### Setting the density of Zr3GeO8 (I-42m) by adjusting the biaxial strain in the (001) plane

This page records a search for the biaxial strain in the (001) plane at which the density of Zr3GeO8 (I-42m) comes to 5.98 g/cm³, with a tolerance of 0.01 g/cm³. All runs use PBE in Quantum ESPRESSO. We can run calculations at -1.6, -0.8, 0, +0.8 and +1.6 % and at no other settings.

At +1.6 %, the first value obtained is 5.74 g/cm³. The value so far is too low. Since stretching a crystal usually lowers its density, the next run moves to 0 %, which gives 5.86 g/cm³. A straight line through the last two runs reaches the target at about -1.60 %. The nearest available setting is -1.6 %, which gives 5.98 g/cm³. That is close enough to the target of 5.98 g/cm³, and the search stops after three runs.